The search looks among 13 crystals of space group Pmma for one with a density of 9.42 g/cm³ ± 0.40 g/cm³. Candidates are calculated one by one with PBE in CP2K.

The mean atomic mass of each candidate is known in advance:

| candidate | mean atomic mass (u) |
|---|---|
| TiSnO4 | 38.4 |
| PtW | 189.5 |
| CrWO6 | 41.5 |
| WGe | 128.2 |
| CuAuSn2 | 124.5 |
| ZrTiGe2 | 71.1 |
| SiGe | 50.4 |
| Ti2TaVMo2 | 86.6 |
| NbIr | 142.6 |
| WGeO5 | 48.1 |
| NbWCN | 75.7 |
| Al4CdCo | 46.5 |
| Y2MgAlIr2 | 102.3 |

Earlier results show a trend for crystals of space group Pmma. Those whose mean atomic mass is higher mostly have a higher density, and this guides the selection.

We start with Ti2TaVMo2: 8.68 g/cm³. The result falls short of the target. Moving to a higher mean atomic mass, we take Y2MgAlIr2 (102.3 u), which gives 8.83 g/cm³. To bring the value up, CuAuSn2 is chosen for its higher mean atomic mass of 124.5 u. It yields 9.38 g/cm³. With this result the crystal in question is found, after three runs.